This section finds the biaxial strain in the (001) plane at which SrTiO3 (cubic perovskite) has a volume per atom of 12.401 Å³, within 0.020 Å³. The runs use PBE in VASP. The calculations cover only the settings -1, -0.5, 0, +0.5 and +1 %.

The first run, at -0.5 %, gives 12.160 Å³. The result so far is too low. Since stretching a crystal usually gives it more volume, the next setting is +0.5 %. It gives 12.329 Å³. By a linear estimate from the last two runs, the target lies at about +0.93 %. The next run is at +1 %, the closest setting. It gives 12.414 Å³. With 12.414 Å³ at +1 %, the target of 12.401 Å³ is reached.